The aim is to find a crystal among 10 crystals that contain oxygen whose effective hole mass is 0.38 mₑ, accurate to 0.07 mₑ. Candidates are run one at a time with PBEsol in Quantum ESPRESSO.

Earlier calculations provide the band gap for every candidate, shown here.

| candidate | structure | band gap (eV) |
|---|---|---|
| CaPbO2 | Pmma | 1.4 |
| CrAg2O4 | Cmcm | 0.9 |
| Nb2SnO6 | P-3m1 | 1.1 |
| Mg2ZnO3 | P-3m1 | 3.1 |
| Ca3V2O8 | C2/m | 3.4 |
| Ca2TiSnO6 | Pmm2 | 2.8 |
| MgZn3Cd2O6 | Cm | 0.4 |
| HfGeSn2O8 | Pm | 1.7 |
| TiGeN2O | Cc | 2.6 |
| MgZn2Ga2O6 | R3m | 1.2 |

The choice is guided by earlier results for crystals that contain oxygen, in which candidates with a larger band gap mostly have a larger effective hole mass.

The search begins with MgZn2Ga2O6, giving 0.95 mₑ.

This is above the target, so we move to a crystal with a smaller band gap, namely MgZn3Cd2O6 (0.4 eV), which gives 0.35 mₑ.

The result meets the target of 0.38 mₑ, so this is the crystal we wanted.